Among 11 films that contain cobalt, a crystal with a net spin moment per atom of 0.761 μB, within 0.070 μB, was sought. Candidates were calculated one after another with PBEsol in GPAW. The density of states near the Fermi level of each candidate was known from earlier calculations and is listed in the table below.

| candidate | crystal structure | film | DOS within 0.2 eV of the Fermi level (states/eV per atom) |
|---|---|---|---|
| Co2NiCu2(001) | Immm | 12.4 Å | 1.22 |
| Al2CoAg(110) | P4/mmm | 6.0 Å | 0.70 |
| CoSb2O6(100) | P4_2/mnm | 9.3 Å | 0.25 |
| AlCo(10-10) | R-3m | 3.9 Å | 1.04 |
| LaCo2P2(101) | I4/mmm | 7.1 Å | 0.61 |
| VAlFeCo(110) | F-43m | 8.0 Å | 0.81 |
| TiAlCo(001) | – | 8 Å, Ti at the surface | 1.14 |
| FeCo3(110) | Pmmm | 4.0 Å | 1.33 |
| Mn2CoNi(110) | P4/mmm | 4.0 Å | 1.24 |
| AlCoRu(001) | Cmcm | 8.5 Å | 1.14 |
| CoPt(10-10) | R-3m | 4.6 Å | 1.26 |

In earlier results for films that contain cobalt, those with a higher density of states near the Fermi level had mostly shown a larger net spin moment per atom. The candidates were selected on this basis.

The first candidate was LaCo2P2(101), with a net spin moment per atom of 0.000 μB.

The value lay below the target. AlCo(10-10), with a higher density of states near the Fermi level of 1.04 states/eV per atom, was calculated next and gave 0.428 μB.

Since the value was below the target, the search moved to a higher density of states near the Fermi level with Co2NiCu2(001), at 1.22 states/eV per atom, which gave 0.768 μB.

This crystal met the tolerance, and the search stopped after three runs.